We determine the strain along [0001] under uniaxial stress at which LiNb2AgO6 (R32) has a volume per atom of 11.992 Å³. The tolerance is 0.006 Å³. Calculations use PET-OMat-S as implemented in UPET. Calculations are available only at -1, 0, +1 and +2 %.

At 0 %, the first calculation yields 11.916 Å³.

The result to date is too low. The next step follows from the fact that stretching a crystal usually gives it more volume. Setting +1 % gives 11.954 Å³.

A straight line through the last two runs reaches the target near +2.0 %. The nearest available setting is +2 %. It gives 11.993 Å³.

This agrees with the target within the tolerance, and the search ends.

The table below gives every run in chronological order.

| strain (%) | volume per atom (Å³) |
|---|---|
| 0 | 11.916 |
| 1 | 11.954 |
| 2 | 11.993 |